Finding the pressure at which K3AuO (Pm-3m) reaches a target band gap

The question is at which pressure the band gap of K3AuO (Pm-3m) reaches 0.448 eV, within 0.010 eV. This can be answered with calculations using PBEsol in FLEUR. Before these calculations, the structures had been relaxed with a different method, r2SCAN. Of all the settings one might want, only 0, 1.5, 3 and 4.5 GPa can actually be computed.

The first run, at 3 GPa, gives 0.349 eV. This is too low. One run does not show which direction to move in, so the second run is at 0 GPa, giving 0.495 eV. The linear estimate from the last two runs is about 1.0 GPa. The nearest setting I can use is 1.5 GPa, and it gives 0.421 eV. Between the neighbouring settings 0 GPa and 1.5 GPa the result passes through 0.448 eV, but neither run lands within tolerance, so no setting qualifies. The nearest is 1.5 GPa, giving 0.421 eV. A linear estimate between the two places the target near 1.0 GPa.